Which of 10 crystals of four elements has a minimum direct gap of 0.72 eV, to within 0.10 eV? We calculate the minimum direct gap for one candidate at a time, using HSE06 in VASP. We start from structures that had already been relaxed with PBE.

We begin with the mean atomic mass, already known for each candidate and collected in the table.

| candidate | structure | mean atomic mass (u) |
|---|---|---|
| VAlSn2O8 | I-4 | 36.9 |
| Al3SbAsP | P3m1 | 51.4 |
| Cs2Sn2I3Br3 | Pmmm | 112.4 |
| NaAgH2S2 | Pccm | 32.8 |
| RbGeIBr2 | P4/mmm | 89.0 |
| K3Cr2CuO8 | P-3m1 | 29.5 |
| CaSc2Si2O8 | P-3c1 | 24.2 |
| Al4B4As3P5 | P3m1 | 33.2 |
| ZnHgTeSe | P3m1 | 118.1 |
| InBPN | R3m | 42.7 |

Earlier results for crystals of four elements show that mean atomic mass and minimum direct gap mostly move in opposite directions, so that a higher mean atomic mass tends to go with a smaller value of minimum direct gap. We use this to guide the choice among the candidates.

1. Beginning with InBPN, we find 0.83 eV.
2. Since the result is too high, we choose RbGeIBr2, whose mean atomic mass of 89.0 u is higher. The calculation gives 0.78 eV.

This time we obtain 0.78 eV for RbGeIBr2, which meets the target after two runs.